## Finding the strain along [0001] under uniaxial stress that gives W2Si3C5 (R3m) the volume per atom I want

The aim is to locate the strain along [0001] under uniaxial stress for which the volume per atom of W2Si3C5 (R3m) comes to 11.149 Å³ within 0.010 Å³, using PET-OMAD-S in UPET. The calculations can only be done at -2, -1, 0, +1 and +2 %, not at values in between.

Starting at 0 %, the calculation yields 11.246 Å³.
Because stretching a crystal usually gives it more volume, a result that is too high points toward -1 %. Running that setting gives 11.195 Å³.
A linear estimate from the last two results points to roughly -1.9 %. Running at -2 %, the nearest setting to that, gives 11.148 Å³.
That meets the target within the tolerance, so we can stop here.